The search runs over 10 sheets that contain sulfur. The target minimum direct gap is 1.240 eV, within 0.050 eV. One candidate at a time gets a PBEsol calculation in VASP.

We start from what earlier calculations give us. That is the mean nearest-neighbour distance of every candidate, listed below.

| candidate | mean nearest-neighbour distance (Å) |
|---|---|
| Al3GaIn2S9 | 2.352 |
| CoPS4 | 2.087 |
| Hf4TeSe4S3 | 2.593 |
| Zr4Se7S | 2.616 |
| Hf2Sn2Se5S3 | 2.596 |
| YTa2BiS4O4 | 2.198 |
| Ga6Se5S | 2.412 |
| W3SeS5 | 2.412 |
| ZrSn3S8 | 2.557 |
| Sn4TeSe4S3 | 2.655 |

Among sheets that contain sulfur, earlier results link the two properties. A larger mean nearest-neighbour distance mostly comes with a smaller minimum direct gap. That guides the next choice.

1. Take YTa2BiS4O4 first. It gives 1.735 eV.
2. That is too high. So we want a crystal whose mean nearest-neighbour distance is larger. We take Al3GaIn2S9, with a mean nearest-neighbour distance of 2.352 Å. It gives 1.675 eV.
3. Above target. We go to ZrSn3S8, with its larger mean nearest-neighbour distance of 2.557 Å, and get 1.211 eV.

That is close enough to the target. This crystal is the one, and it took three runs to find.